Which of 16 crystals of space group F-43m has a band gap of 4.10 eV, within 0.20 eV? I calculated the band gap with HSE06 in the unnamed plane-wave code, one candidate at a time. I used crystal structures that had already been relaxed with PBEsol. Each candidate's mean atomic mass was available before the search:

| candidate | mean atomic mass (u) |
|---|---|
| TiMnRhGe | 70 |
| Ga2AsP | 61 |
| KEuHfCrO6 | 52 |
| GeSnO4 | 43 |
| TaTeS | 114 |
| TiSiO4 | 23 |
| TiNi4SiO8 | 31 |
| NbMnAlCo | 58 |
| LiAlCo4Se8 | 64 |
| KEuHfWO6 | 65 |
| SnSiO4 | 35 |
| ZnCdNi4O8 | 39 |
| TiNi4SnO8 | 38 |
| MnAlFeNi | 49 |
| LiScCo4Se8 | 66 |
| Mn2GaCo | 60 |

To pick the next candidate, I leaned on a pattern seen in earlier results for crystals of space group F-43m: where the mean atomic mass is higher, the band gap is mostly smaller. I began with GeSnO4 and got 3.89 eV. The result is below the target, so I picked TiNi4SnO8, whose mean atomic mass is lower at 38 u. It gives 2.76 eV. The result for TiNi4SnO8 moved away from the target, against the rule of thumb, so the mean atomic mass is not all that counts. I carried on with the search. Falling short of the target, I turned to a crystal with a lower mean atomic mass, TiNi4SiO8 at 31 u. It gives 4.20 eV. With this, the search is over: this crystal is the one I was after.